The target was an elastic constant C11 of 338.1 GPa, within 9.0 GPa. The candidates were 12 crystals that contain titanium. I calculated one at a time, with PBEsol in the unnamed code.

Below is what earlier calculations give for the mean nearest-neighbour distance of each candidate.

```
candidate,structure,mean nearest-neighbour distance (Å)
Ti3Ta3Al2,R32,2.6180
BaSrTi2O6,Fm-3m,2.1290
Ti2N,P-31m,2.0693
Ba3TiSn2O9,P-3m1,2.1807
Ti2Al5Mo,P4/mmm,2.7374
TiAgIr2,P4/mmm,2.7244
Ti3W5,Im-3m,2.7202
TiCoN2,P3m1,1.8969
TiMoN,I-4m2,2.0593
Ti3Mo3P4C2,P-3m1,2.3322
TiRh7,Fm-3m,2.6786
TiTaW2,Heusler,2.7519
```

I chose by mean nearest-neighbour distance. In earlier results for crystals that contain titanium, crystals with a larger mean nearest-neighbour distance mostly have a lower elastic constant C11.

First up was Ti3Ta3Al2. The result was 219.9 GPa. The value was too low, so the next candidate needed a smaller mean nearest-neighbour distance. Ba3TiSn2O9 has 2.1807 Å. Its result was 296.8 GPa. Drawing a straight line through the last two points gives a mean nearest-neighbour distance of roughly 1.9458 Å. TiCoN2, at 1.8969 Å, is the nearest one left. It gave 429.1 GPa. The last two results, on a straight line, call for a mean nearest-neighbour distance near 2.0921 Å. Among the remaining crystals, Ti2N is closest with 2.0693 Å. Its result was 379.5 GPa. A straight line through the two latest results hits the target at a mean nearest-neighbour distance of about 2.2132 Å. The best match left is BaSrTi2O6, at 2.1290 Å, and it gave 333.4 GPa. This one fits, so I stopped here.